The target is a density of 13.555 g/cm³ for Hf5C2N3 (C2/m), with a tolerance of 0.040 g/cm³. The setting varied is the biaxial strain in the (001) plane. Each run uses PBE in VASP. Calculations could be carried out at -4.5, -3, -1.5 and 0 % and at no other settings.

Run one is at −4.5 %, with a result of 14.133 g/cm³.

The value obtained so far is too high. Since stretching a crystal usually lowers its density, the search moves to −1.5 %. This run gives 13.534 g/cm³. The result is within the tolerance. No further runs are needed.